In this section I look among 14 crystals that contain antimony for one whose Debye temperature is 340.86 K, to within 10.00 K. Each candidate was calculated in turn with PBEsol, using VASP.

To guide the search, I use the mean atomic mass, which is known for all candidates and given below.

| candidate | structure | mean atomic mass (u) |
|---|---|---|
| Sr6Li2SbAsO12 | R-3 | 42.2 |
| InAuPdSb | P3m1 | 135.0 |
| In6SbAs2P3 | P-4m2 | 87.8 |
| NbIn2SbO8 | Cm | 47.7 |
| AlInSbAs | Pmm2 | 84.6 |
| CoSb | NiAs type | 90.3 |
| B2SbAs | P3m1 | 54.6 |
| Al2GaSb2As | I-4m2 | 73.7 |
| In4SbAs2P | I-42m | 95.2 |
| Ga3InSbAs2P | Pmm2 | 78.3 |
| Sr2CaSbN | P4/mmm | 70.2 |
| B4Sb3P | P-43m | 54.9 |
| B6Sb | R-3m | 26.7 |
| BeAgSb | P6_3mc | 79.5 |

For crystals that contain antimony, previous results indicate that the Debye temperature is mostly lower when the mean atomic mass is higher. This tells me which candidate to take next.

1. A first calculation, for In4SbAs2P, gives 235.55 K.
2. Too low. The next choice is therefore BeAgSb, with a lower mean atomic mass of 79.5 u. Its result is 228.48 K.
3. The result for BeAgSb moved away from the target, contrary to the rule of thumb, so the mean atomic mass is evidently not all that matters. I continue the search nonetheless. Since the value falls short of the target, the next candidate should have a lower mean atomic mass. I chose B4Sb3P (54.9 u) and obtained 535.57 K.
4. On a linear estimate, the target corresponds to a mean atomic mass of about 70.5 u. Among the candidates not yet tried, Sr2CaSbN is closest with 70.2 u. Its result is 344.71 K.

I stop here, since this crystal meets the target of 340.86 K.